# Finding the share of S replaced by Se at which ZnS (zinc blende) reaches the wanted mean nearest-neighbour distance

The task is to find the share of S replaced by Se at which ZnS (zinc blende) has a mean nearest-neighbour distance of 2.39 Å, within 0.01 Å. I use Stillinger-Weber calculations in LAMMPS 22 Jul 2025 for it. The available runs cover 0, 25, 50 and 100 %, with nothing in between.

At 25 %, the first run comes out at 2.37 Å. The value lies below the target. To find the direction, I add a run at 50 %, which gives 2.39 Å. This lies within the tolerance, so I stop the search.